Goal: find the share of Cl replaced by I that brings the band gap of KCl (rock salt) to 3.756 eV, give or take 0.060 eV. Method: PBEsol, code: CP2K 2026.2. Calculations can be done at 0, 25, 50, 75 and 100 %, and at no other setting.

We start at 75 % and get 3.937 eV.

Too high, but one point says nothing about the direction. A second run at 50 % gives 4.121 eV.

Drawing a straight line through the last two points puts the target near 100 %. So we go to 100 %, which gives 3.756 eV.

This is within the tolerance, and the search is complete after three runs.